Matching a set ionisation energy within films with (11-20) faces

Candidates: 13 films with (11-20) faces. Target: an ionisation energy of 5.8 eV, within 0.1 eV. Method LDA, code SIESTA, one candidate per run. The band gap of each candidate is known from previous calculations:

```
candidate,crystal structure,film,band gap (eV)
Ge2TeS(11-20),R3m,10.0 Å,0.59
Al4PN3(11-20),P3m1,6.5 Å,1.47
Cd2TeSe(11-20),P3m1,8.9 Å,1.62
NiPtTe2(11-20),R3m,3.9 Å,0.17
In2SbP(11-20),P3m1,6.5 Å,0.60
MgSnCS(11-20),R3m,5.7 Å,0.19
GaAlN2(11-20),P3m1,7.8 Å,2.28
InSb(11-20),wurtzite,4.6 Å,1.34
In3As2N(11-20),P3m1,6.0 Å,0.32
ZnSe(11-20),wurtzite,4.0 Å,3.13
BeGeAs2(11-20),R3m,3.8 Å,0.88
KYF4(11-20),R-3m,7.9 Å,6.76
GaInSb2(11-20),P3m1,6.7 Å,0.49
```

Earlier results for films with (11-20) faces show that those with a larger band gap mostly have a higher ionisation energy. This guides the choice.

The first candidate is BeGeAs2(11-20), with a calculated ionisation energy of 5.5 eV.

Too low. The next choice is Al4PN3(11-20), whose band gap is larger at 1.47 eV. It yields 5.0 eV.

With Al4PN3(11-20), the result went the wrong way, so the band gap is not all that counts. The search goes on from here. Since the value is below the target, a candidate with a larger band gap follows: GaAlN2(11-20), at 2.28 eV. Result: 5.8 eV.

This crystal meets the criterion, so no further candidates are checked.